Among 12 crystals that contain silicon, one with a density of 6.986 g/cm³ (tolerance 0.200 g/cm³) is sought. Candidates are calculated one after the other with r2SCAN in the unnamed code.

To guide the choice, the table below gives the known mean atomic mass of every candidate.

| candidate | mean atomic mass (u) |
|---|---|
| LaFeSi (P4/nmm) | 74.3 |
| TiMoSi4 (C2/m) | 42.7 |
| TiCoSi (P-62m) | 45.0 |
| LaCdNiSi (Cmmm) | 84.5 |
| NiPd3Ir4Si5Ge3 (Pm) | 94.1 |
| LiSiBO4 (I-4) | 15.7 |
| BaSr2MgSi2O8 (P-3m1) | 37.2 |
| Mg4Si3SnN8 (R3m) | 25.8 |
| SiGe3 (P-4m2) | 61.5 |
| LuScSi2O7 (C2) | 35.3 |
| Lu2AlSi2 (Immm) | 86.6 |
| HfCu2Si2 (I4/mmm) | 72.4 |

For crystals that contain silicon, previous results indicate that the density is mostly higher where the mean atomic mass is higher. This trend is used to choose candidates. Starting with LaFeSi, we obtain a density of 6.136 g/cm³. The result lies below the target. We therefore move to a higher mean atomic mass and calculate LaCdNiSi (84.5 u), which yields 6.847 g/cm³. This crystal is the one sought, and the search ends with two runs in total.